This example searches 16 crystals that contain germanium for a formation energy of −0.726 eV/atom, within 0.100 eV/atom. Using MACE 0.3.16 with MACE-MPA-0, we calculate the candidates one by one.

For each candidate, the volume per atom is known from earlier calculations:

| candidate | structure | volume per atom (Å³) |
|---|---|---|
| Ca2HfGeO6 | Fm-3m | 12.16 |
| Si2Ge2SnC | P3m1 | 19.94 |
| Ta6SiGe | Pm-3 | 16.43 |
| GeO2 | P4_12_12 | 16.10 |
| CoPdSiGe | Pm | 13.97 |
| YMn6Ge5Sn | P-6m2 | 15.25 |
| Ge3Te2S | I4/mmm | 24.81 |
| Ti3CoPd2Ge3 | Amm2 | 15.09 |
| CoPt5Si2Ge | Pm | 14.54 |
| WMoGeC | P3m1 | 12.79 |
| Si3Ge5 | P-43m | 22.05 |
| Si3Ge13 | Cm | 22.88 |
| ZrHfTiGeO8 | P222 | 10.67 |
| Ga2In2GeO8 | C2/m | 12.96 |
| SiGe5Sn4 | Imm2 | 27.43 |
| Si6GeSnC6 | R3m | 12.42 |

The choice is guided by earlier results for crystals that contain germanium. In these, a larger volume per atom mostly comes with a higher formation energy.

The search starts with Si2Ge2SnC, which gives 0.280 eV/atom. This is above the target. A smaller volume per atom should help. Ti3CoPd2Ge3 has a volume per atom of 15.09 Å³, and its result is −0.659 eV/atom. Since the result lies within the tolerance of the target, this is the crystal we were searching for.